Selecting a crystal with a target minimum direct gap from crystals with the rock-salt structure

Which of 11 crystals with the rock-salt structure reaches a minimum direct gap of 2.75 eV, within 0.20 eV? To answer this, the minimum direct gap is calculated with PBEsol in Elk, one candidate after another. The geometries were not relaxed anew here, but taken from an earlier relaxation with r2SCAN. For all candidates the mean atomic mass is known in advance, as the following table shows.

| candidate | mean atomic mass (u) |
|---|---|
| KBr | 59.50 |
| BaS | 84.70 |
| SrS | 59.84 |
| LiBr | 43.42 |
| RbBr | 82.69 |
| GeTe | 100.11 |
| SrSe | 83.30 |
| CaS | 36.07 |
| NaF | 20.99 |
| SrO | 51.81 |
| LiCl | 21.20 |

For crystals with the rock-salt structure, earlier results indicate that a higher mean atomic mass mostly comes with a smaller minimum direct gap. This relation is used to direct the search.

The search begins with LiBr, whose minimum direct gap comes out as 4.87 eV. The result is too high, so a candidate with a higher mean atomic mass is needed, and RbBr, at 82.69 u, gives 4.14 eV. With the value too high, the next choice is GeTe, which has a higher mean atomic mass of 100.11 u and gives 0.32 eV. Drawing a straight line through the two most recent results places the target near a mean atomic mass of 89.03 u, so BaS, the closest of those left at 84.70 u, is calculated next and yields 2.22 eV. A linear estimate from the two latest results gives a mean atomic mass of about 80.40 u for the target, and SrSe, which at 83.30 u comes nearest among the remaining crystals, gives 2.71 eV. The calculation for SrSe gives 2.71 eV, close enough to 2.75 eV, and the search therefore stops after five runs.